Among 11 crystals of space group R3m that contain tin, one with an elastic constant C44 of 44 GPa is sought. The tolerance is 2 GPa. Calculations run one by one with CP2K 2026.2 and LDA. Each candidate has a mean nearest-neighbour distance from earlier calculations. These values are collected in the table.

| candidate | mean nearest-neighbour distance (Å) |
|---|---|
| Ge5Sn2C | 2.311 |
| SnPbSeS | 2.894 |
| SnSb2Te2Se2 | 2.901 |
| GeSnBi2Te5 | 2.989 |
| GeSnTeSe | 2.823 |
| ZnSnSe2 | 2.532 |
| MgSnN2 | 2.020 |
| Si7Sn3 | 2.429 |
| Si5Ge3Sn2 | 2.412 |
| Si6SnC | 2.142 |
| GeSn2C | 2.283 |

For crystals of space group R3m that contain tin, the mean nearest-neighbour distance and the elastic constant C44 tend to move in opposite directions. A larger mean nearest-neighbour distance usually means a lower elastic constant C44. The search uses this pattern.

The search starts with Si5Ge3Sn2. The result is 34 GPa. The target is higher. Hence Si6SnC is tried, whose mean nearest-neighbour distance is smaller at 2.142 Å. Its value is 58 GPa. If the last two results are joined by a straight line, the target corresponds to a mean nearest-neighbour distance of roughly 2.300 Å. Among those not yet calculated, Ge5Sn2C (2.311 Å) is nearest, and the result is 45 GPa. The crystal matches the target within the tolerance. No further candidates are needed.